# Adjusting share of W replaced by Mo to reach a target density in WO3 (P6/mmm)

For WO3 (P6/mmm), the share of W replaced by Mo is sought at which the density equals 4.59 g/cm³ to within 0.10 g/cm³. The calculations employ MACE-MPA-0 and were run in MACE 0.3.16. It should be noted that results can be obtained only at 0, 33.3, 66.7 and 100 %.

The initial run was made at 100 % and produced 3.84 g/cm³. The starting setting was the most extreme one available. Its value fell short of the target. Settings on the far side do not exist, so the search moved the other way. With 66.7 %, the value is 4.61 g/cm³. The tolerance is met, and the search is accordingly closed. If the runs are interpolated, 4.59 g/cm³ exactly is expected at approximately 67.6 %.